Searching among crystals that contain aluminium for a given band gap

The goal is a band gap of 0.984 eV, to within 0.200 eV, among 11 crystals that contain aluminium. Candidates are calculated one after another with HSE06@PBE in GPAW. Geometries come from an earlier relaxation with PBE. The mean atomic mass of each candidate, known beforehand, is listed below.

```
candidate     structure  mean atomic mass (u)
AlIn2AsP2            Cm                    66
Sr2NbAlO6        P4/mmm                    39
AlInS3              R-3                    48
Ga3AlAs4           Amm2                    67
LiAlSi2O6          C2/c                    19
CaHfAl2O6          Imm2                    37
Al4GaBN6             Cm                    23
AlGa7N8            P3m1                    39
AlGa4N5            Imm2                    38
AlIn2P3           I-4m2                    58
Al3GaIn2P2N4         P1                    42
```

In earlier results for crystals that contain aluminium, mean atomic masses and band gaps mostly move in opposite directions: a higher mean atomic mass, a smaller band gap. The selection follows this trend. The first candidate is AlInS3, with a band gap of 2.169 eV. Too high, so next comes a crystal with a higher mean atomic mass: AlIn2P3, at 58 u. It gives 1.863 eV. The result is above the target. We move to a higher mean atomic mass and take AlIn2AsP2 (66 u), which gives 1.391 eV. The value exceeds the target, so the next candidate has a higher mean atomic mass. Ga3AlAs4, at 67 u, gives 1.102 eV. This is the crystal that was looked for. Total: four runs.